To find the pressure that gives MnB (Pnma) a mean nearest-neighbour distance of 1.9663 Å within 0.0004 Å, I ran PBEsol calculations in Quantum ESPRESSO. Runs are possible only at 0, 1.5, 3 and 4.5 GPa.

Run one, at 0 GPa: 1.9691 Å. The value so far is too high. Since pressure usually brings the atoms closer together, the next run was 3 GPa, which gave 1.9633 Å. The linear estimate from the last two runs is about 1.4 GPa. The closest setting available is 1.5 GPa, giving 1.9662 Å. That is close enough to 1.9663 Å, so no further runs are needed.